Our task is to find, among 12 sheets that contain selenium, a crystal whose electron affinity is 4.290 eV, within 0.050 eV. We use LDA in Quantum ESPRESSO 7.5 and calculate one candidate after another. Keep in mind that the structures were first relaxed with PBE+D3(BJ), and only then were the values calculated with another method. The table below lists the band gap for each candidate, taken from earlier calculations.

| candidate | form | band gap (eV) |
|---|---|---|
| ZrHfSe4 | 2 layers | 0.2 |
| W2Se3S | 2 layers | 1.3 |
| As2Se3 | 2 layers | 0.7 |
| Sb2Te2Se | 3 layers | 0.2 |
| Hf3TeSe5 | single layer | 0.3 |
| PtSe2 | 2 layers | 0.2 |
| ZrHf3Se4S4 | 2 layers | 0.4 |
| GaSe | single layer | 1.9 |
| HfSe2 | 2 layers | 0.4 |
| ZrSe2 | single layer | 0.3 |
| InSe | turned 180°, Se over a hollow | 0.8 |
| MoSe2 | 2 layers | 1.1 |

We can use a trend seen in earlier results for sheets that contain selenium. Those with a larger band gap mostly have a smaller electron affinity, which tells us where to look.

1. For W2Se3S, the first one we try, the electron affinity is 4.223 eV.
2. We are below the target, which points to a smaller band gap. The next candidate is InSe, with a band gap of 0.8 eV, and it gives 5.021 eV.
3. The linear estimate from the last two results is a band gap of about 1.3 eV. Among those left, MoSe2 is nearest at 1.1 eV, and its result is 4.269 eV.

That is the crystal we wanted. The search ends here.